At what strain along [001] under uniaxial stress does the mean nearest-neighbour distance of CdBiClO2 (P2_1/m) come to 2.2623 Å (within 0.0004 Å)? To find out, we ran PBE+D3(BJ) calculations in VASP 6.6.1. Only a fixed set of settings is available for runs, namely -1, -0.5, 0, +0.5 and +1 %.

We start at 0 % and get 2.2599 Å. The value so far is too low. Since stretching a crystal usually moves its atoms apart, the next setting to try is +1 %, and it gives 2.2635 Å. From a straight line through the last two points, the target should be at roughly +0.67 %. At +0.5 %, the nearest setting, we get 2.2621 Å. This falls inside the tolerance, so the search is finished.

Below is the complete run log for this search, in the order the runs were made.

| strain (%) | mean nearest-neighbour distance (Å) |
|---|---|
| 0 | 2.2599 |
| 1 | 2.2635 |
| 0.5 | 2.2621 |